Among 12 films that contain cadmium, one with an ionisation energy of 5.5 eV, within 0.1 eV, is sought. Calculations use PBE in the unnamed plane-wave code, for one candidate at a time.

Earlier calculations provide the mean nearest-neighbour distance for each candidate, as listed in the table.

```
candidate           crystal structure                     film  mean nearest-neighbour distance (Å)
CdPbTe2(11-20)                   R-3m                    9.0 Å                               2.8825
MgZn3Cd2O6(10-10)                   –  10 Å, Cd at the surface                               1.9861
CdSnTeSe(11-20)                   R3m                    8.7 Å                               2.7175
CdSe(110)                           –   9 Å, Se at the surface                               2.6251
ZnCdTeSe(11-20)                   R3m                    6.6 Å                               2.5364
ScInCdO4(11-20)                   R3m                    3.5 Å                               2.0610
Cd2TeSe(11-20)                    R3m                    4.5 Å                               2.6549
Mg2Cd2TeSe3(11-20)               P3m1                    6.6 Å                               2.6038
ZnCd2Se2S(100)                  I-4m2                    6.3 Å                               2.4972
ZnCdSe2(11-20)                    R3m                    8.4 Å                               2.4898
Cd5Se2S3(010)                      Cm                    8.5 Å                               2.5338
Zn3CdSe2S2(11-20)                P3m1                   10.0 Å                               2.3981
```

Among films that contain cadmium, earlier results link a larger mean nearest-neighbour distance to a lower ionisation energy in most cases. This guides the search.

First comes CdSnTeSe(11-20). Its result is 4.7 eV. This is too low. So a crystal with a smaller mean nearest-neighbour distance is next: ScInCdO4(11-20), with a mean nearest-neighbour distance of 2.0610 Å. It gives 6.0 eV. A linear estimate from the last two results points to a mean nearest-neighbour distance near 2.3135 Å. The closest remaining candidate is Zn3CdSe2S2(11-20) (2.3981 Å). Its result is 5.7 eV. A straight line through the last two results puts the target at a mean nearest-neighbour distance of about 2.6228 Å. Of the crystals left, CdSe(110) comes nearest, with 2.6251 Å. It gives 5.7 eV. This lies above the target. We therefore try Cd2TeSe(11-20), whose mean nearest-neighbour distance is larger, at 2.6549 Å. Its result is 5.6 eV. This is the crystal that was looked for. The search took five runs.